# Crystals with the zinc-blende structure: selection by minimum direct gap

Among 8 crystals with the zinc-blende structure, a crystal with a minimum direct gap of 4.430 eV, to within 0.200 eV, was sought. Candidates were calculated one after another with revPBE, using Elk. The calculations used structures that had previously been relaxed with PBEsol.

The table below gives the known mean atomic mass of each candidate.

```
candidate	mean atomic mass (u)
SnC	65.36
GaP	50.35
BAs	42.87
TiC	29.94
ZrC	51.62
SiC	20.05
HfC	95.25
LiBr	43.42
```

Earlier results for crystals with the zinc-blende structure showed that those with a higher mean atomic mass mostly had a smaller minimum direct gap, and this guided the choice of candidates. The first calculation, for ZrC, yielded 0.567 eV. The value lay below the target, so the search moved to a lower mean atomic mass. For TiC, with 29.94 u, the calculation gave 0.443 eV. Contrary to the rule of thumb, the calculation for TiC led away from the target. The mean atomic mass was therefore not a complete guide. To raise the result, a candidate with a lower mean atomic mass was selected, namely SiC (20.05 u). It gave 4.558 eV. This crystal satisfied the requirement of 4.430 eV, and the search closed after three runs.